Which of the 9 crystals of three elements has a maximum zone-centre phonon frequency without LO shift of 674 cm⁻¹, within 20 cm⁻¹, is found by calculating candidates in turn with SevenNet-l3i5 in SevenNet 0.13.0.

Earlier calculations give the bulk modulus for each candidate, as listed below.

```
candidate     structure  bulk modulus (GPa)
Zr2CO              R-3m              199.58
Co3Ni3Cu2          P4mm              211.66
SiCO4             F-43m              199.63
MnCdO2             R-3m              118.64
CoNiB2           P2_1/m              296.24
AlGaAu     half-Heusler               83.62
Hg6Sb3As           R-3m               35.23
Fe3Co2Ni          P-3m1               85.14
Al4As3P              Cm               71.41
```

Earlier results for crystals of three elements show that those with a higher bulk modulus mostly have a higher maximum zone-centre phonon frequency without LO shift. This guides the choice of the next candidate.

1. We start with Hg6Sb3As. The result is 91 cm⁻¹.
2. The last result is too low, so the next candidate has a higher bulk modulus: Zr2CO, with 199.58 GPa. It gives 557 cm⁻¹.
3. A straight line through the last two results puts the target at a bulk modulus of about 240.84 GPa. Of the remaining candidates, Co3Ni3Cu2 comes nearest (211.66 GPa). It gives 306 cm⁻¹.
4. The result for Co3Ni3Cu2 moved away from the target, against the rule of thumb. The bulk modulus is therefore not all that counts. The search continues. Since the value is below the target, we move to a higher bulk modulus and take CoNiB2, whose bulk modulus is 296.24 GPa. The result is 687 cm⁻¹.

This is the crystal that was looked for. The search took four runs.